We look for the pressure that brings the density of CdSnO2 (P4/nmm) to 6.8 g/cm³ (tolerance 0.1 g/cm³), calculating with rev-vdW-DF2 in VASP 6.6.1. Keep in mind that runs are restricted to 0, 1, 2 and 3 GPa.

A first run at 3 GPa comes out at 7.1 g/cm³.

We are too high at the moment. Since pressure raises the density, 1 GPa is the sensible next step. It comes out at 6.8 g/cm³.

That matches 6.8 g/cm³ within the tolerance, so no more runs are needed.